Search over strain along [100] under uniaxial stress for a chosen uniaxial stress of TaMoAs3 (C2/m)

The uniaxial stress of TaMoAs3 (C2/m) was to be brought to 1.301 GPa, within 0.100 GPa, by choosing the strain along [100] under uniaxial stress. Each run used PBE in VASP. Runs were possible only at -1, -0.5, +0.5 and +1 %.

Run 1 was made at +0.5 % and gave 0.652 GPa.

The value so far was too low. Since more stretching needs more tensile stress, the next run used +1 %, which gave 1.278 GPa.

The result fell inside the tolerance, so no further runs were made. The search took two runs.